Tuning NbMo3S8 (P-6m2) to a wanted density by varying the strain along [0001] under uniaxial stress

At what strain along [0001] under uniaxial stress does NbMo3S8 (P-6m2) reach a density of 4.95 g/cm³, to within 0.01 g/cm³? Calculations with PBE+D3(BJ) in VASP 6.6.1 can settle this. The choice is limited to -1.5, -0.75, 0, +0.75 and +1.5 %, so any answer has to be one of those.

At 0 % the result is 5.02 g/cm³. The value so far is too high. Since stretching a crystal usually lowers its density, the next setting to try is +1.5 %, and that gives 4.95 g/cm³. The result is within the tolerance around the target, which ends the search after two runs.